We look for the biaxial strain in the (001) plane that gives Si4GeSn5 (Imm2) a volume per atom of 26.3 Å³, within 0.1 Å³. Each run is an LDA calculation in VASP 6.6.1. Runs were possible at a fixed set of settings only. These were -3, -2, -1 and 0 %.

We start at 0 %. The result is 26.5 Å³. It is known that stretching a crystal usually gives it more volume. With the value too high, the search turns to −1 %. The result there is 26.2 Å³. That meets the target of 26.3 Å³. The answer is −1 %, with 26.2 Å³, found after two runs. The runs suggest, by interpolation, that 26.3 Å³ itself is reached at about −0.67 %.